The biaxial strain in the (110) plane is sought at which Cs2SnI6 (Fm-3m) has a volume per atom of 48.8 Å³, to within 0.1 Å³. The volume per atom is calculated with PBE using the unnamed plane-wave code. Calculations are available only at the following settings: -1, -0.5, 0, +0.5 and +1 %.

A first calculation at 0 % gives 48.5 Å³. It is known that stretching a crystal usually gives it more volume. As the value was too low, the search moved to +1 %, and the result was 49.2 Å³. A linear estimate based on the last two runs points to about +0.43 %, and the nearest available setting, +0.5 %, yields 48.8 Å³. The result agrees with the target of 48.8 Å³ within the tolerance, so no further runs were made.